## Finding the biaxial strain in the (0001) plane at which Sb (R-3m) reaches a set density

Problem: at which biaxial strain in the (0001) plane does the density of Sb (R-3m) reach 6.741 g/cm³, within 0.007 g/cm³? Calculations with PBEsol in VASP answer this. Runs can be done only at 0, +0.75, +1.5 and +2.25 %.

To begin, 0 % is tried, giving 6.784 g/cm³. So far the result is too high, and stretching a crystal usually lowers its density. This points to +0.75 % as the next setting. It gives 6.738 g/cm³. Result: +0.75 %, where the value is 6.738 g/cm³. It took two runs to get there. For exactly 6.741 g/cm³, interpolation between the runs suggests about +0.701 %.